We screen 12 crystals of space group P1 for an effective hole mass of 0.32 mₑ, within 0.02 mₑ, calculating one candidate after another with r2SCAN in VASP. Earlier calculations provide the band gaps below for the candidates.

```
candidate      band gap (eV)
Zn2Sn2SbAsP2           0.500
Al3InAs2P2             1.807
Zn2Ge2SbAsP2           0.804
Rb2Au2ICl5             0.644
Sn4Se5S3               1.873
Zn2Si2SbAsP2           1.105
Cd4HgTe4Se             0.735
Zn4Sn4Sb2AsP5          0.568
Ga3In3As5P             0.458
Zn4TeSe2S              1.350
AlCd2AgTe4             0.611
Ga2TeSe2               1.570
```

The choice is guided by earlier results for crystals of space group P1: where the band gap is larger, the effective hole mass is mostly larger as well.

1. The search begins with Ga2TeSe2, at 0.37 mₑ.
2. The result is too high. Next is Zn4TeSe2S, whose band gap is smaller (1.350 eV), giving 0.32 mₑ.

This lies within tolerance, so this crystal is the one sought.